For Al3Ga2InP6 (Cm), the share of P replaced by As giving a volume per atom of 22.959 Å³ within 0.030 Å³ is located with GFN1-xTB calculations in tblite 0.8.0. Calculations are available only at 0, 33.3, 66.7, 83.3 and 100 %.

A first run at 66.7 % gives 22.670 Å³. The value is too low. Since a single run gives no direction, a second run follows at 0 %, giving 22.395 Å³. Reversing direction, the run at 83.3 % gives 22.770 Å³, as the last step had moved away from the target. The result moved toward the target without reaching it, so we continue to 100 %, which gives 22.953 Å³. This meets the target within tolerance, which ends the search.